## Matching a desired maximum zone-centre phonon frequency without LO shift across crystals with the spinel structure that contain oxygen

The question here is which of 13 crystals with the spinel structure that contain oxygen has a maximum zone-centre phonon frequency without LO shift of 607.3 cm⁻¹, within 10.0 cm⁻¹, with the maximum zone-centre phonon frequency without LO shift calculated for one candidate at a time at the MACE-MPA-0 level in MACE.

As a starting point, the volume per atom of every candidate is available from earlier calculations, and these values are given in the following table.

```
candidate  volume per atom (Å³)
PdRh2O4                   12.14
MnGa2O4                   11.33
FeRh2O4                   11.51
MgNi2O4                   10.37
TiCu2O4                   10.73
Al2GeO4                   11.20
MgAl2O4                    9.70
CdAl2O4                   10.79
In2CuO4                   13.20
ZnCr2O4                   10.85
Sc2CdO4                   13.30
Cu2SnO4                   11.68
Ti2CoO4                   11.06
```

For crystals with the spinel structure that contain oxygen, earlier results show that the volume per atom and the maximum zone-centre phonon frequency without LO shift mostly move in opposite directions, with a larger volume per atom usually coinciding with a lower maximum zone-centre phonon frequency without LO shift, and the search made use of this.

The first candidate is In2CuO4, whose maximum zone-centre phonon frequency without LO shift comes out as 476.4 cm⁻¹. Because the last value is too low, Cu2SnO4 is chosen next for its smaller volume per atom of 11.68 Å³, yielding 534.5 cm⁻¹. A straight line through the last two points indicates a volume per atom of about 9.78 Å³, and MgAl2O4, whose volume per atom of 9.70 Å³ is the nearest among the rest, returns 729.3 cm⁻¹. Drawing a straight line through the two most recent results places the target at a volume per atom of roughly 10.94 Å³, which leads to ZnCr2O4 (10.85 Å³) and a result of 609.8 cm⁻¹. This crystal is therefore the one that was sought, and the search ended there.